Screening crystals of three elements for a given minimum optical phonon frequency

Which of 12 crystals of three elements has a minimum optical phonon frequency of 118.49 cm⁻¹, within 5.00 cm⁻¹? We compute the minimum optical phonon frequency one candidate at a time with PET-OMat-S+D3(BJ) in UPET.

Earlier calculations give the bulk modulus of each candidate:

```
candidate	structure	bulk modulus (GPa)
GaInN2	P3m1	143
HfSeS	P3m1	41
Ca3BiCl3	Pm-3m	32
HfSeS	P-3m1	41
Sr3SbCl3	Pm-3m	29
Sb4Te5Se	C2/m	32
ScAlCl6	R3	19
SiGe5N8	R-3m	227
GaIn2Sb3	Cmc2_1	44
AlInAs2	P-4m2	63
TaNb2P3	Cm	204
WMoO4	Cm	103
```

Following earlier results for crystals of three elements, in which a higher bulk modulus mostly came with a higher minimum optical phonon frequency, the choice is made accordingly.

Starting with GaInN2, the minimum optical phonon frequency comes out as 109.48 cm⁻¹. Below the target, hence TaNb2P3 next, whose bulk modulus of 204 GPa is higher. Result: 115.42 cm⁻¹. That is within tolerance. This crystal is the one looked for, and the search ends.